Among 14 films that contain cadmium, we look for one whose work function equals 4.92 eV, within 0.06 eV, calculating one candidate after another with PBEsol in the unnamed code.

Earlier calculations provide the following values of the mean nearest-neighbour distance for the candidates.

| candidate | crystal structure | film | mean nearest-neighbour distance (Å) |
|---|---|---|---|
| HfCd(110) | P4/nmm | 4.3 Å | 2.9641 |
| Zn2CdCu2AgPt2(110) | – | 9 Å, Cd at the surface | 2.5919 |
| La2CdPd2(101) | P4/mbm | 3.5 Å | 2.7381 |
| ThCd2(11-20) | P6/mmm | 10.0 Å | 3.0289 |
| Li4Cd2AgHg(110) | – | 9 Å, Hg at the surface | 2.7804 |
| CdO(001) | rock salt | 4.7 Å | 2.3294 |
| Sc2CdCu3Si3(10-10) | – | 11 Å, Cd at the surface | 2.5204 |
| BaMgCdGe2(100) | – | 9 Å, Cd at the surface | 2.8012 |
| ZnCdO2(010) | Pmn2_1 | 18.3 Å | 1.9875 |
| Cd2SeS(100) | P4/nmm | 6.0 Å | 2.6459 |
| CdCoO2(10-10) | R-3m | 4.4 Å | 1.9662 |
| Th2Cd3Ag3(0001) | – | 10 Å, Ag at the surface | 2.9326 |
| Th2Zn3Cd3(0001) | – | 10 Å, Zn at the surface | 2.8562 |
| Li5Cd2(110) | – | 11 Å, Cd at the surface | 2.8433 |

Among films that contain cadmium, a larger mean nearest-neighbour distance mostly goes with a smaller work function, according to earlier results. The search uses this to choose among the candidates. The search begins with Th2Zn3Cd3(0001). Its work function comes out at 3.43 eV. Too low, so we turn to ZnCdO2(010), whose mean nearest-neighbour distance of 1.9875 Å is smaller. It gives 5.56 eV. We next calculate CdO(001), whose mean nearest-neighbour distance of 2.3294 Å lies nearest to the estimate of about 2.2485 Å from a straight line through the last two results. It gives 4.97 eV. With this result, the crystal matches the target, and the search finishes.